## Step by step: reaching a chosen density in LaTeCl (P4/nmm) by changing the strain along [110] under uniaxial stress

At which strain along [110] under uniaxial stress does the density of LaTeCl (P4/nmm) reach 6.14 g/cm³, within 0.01 g/cm³? We answer this with calculations using PBEsol in VASP. Runs are available at -3.6, -2.4, -1.2 and 0 % and at no other settings.

We start at 0 % and get 6.10 g/cm³.

It helps to recall that stretching a crystal usually lowers its density. With the value too low, this points us toward -2.4 %, which gives 6.18 g/cm³.

Drawing a straight line through the last two results, we expect the target near -1.2 %. We run at -1.2 %, the closest setting we can use, and get 6.14 g/cm³.

That is within the tolerance, and no further runs are needed.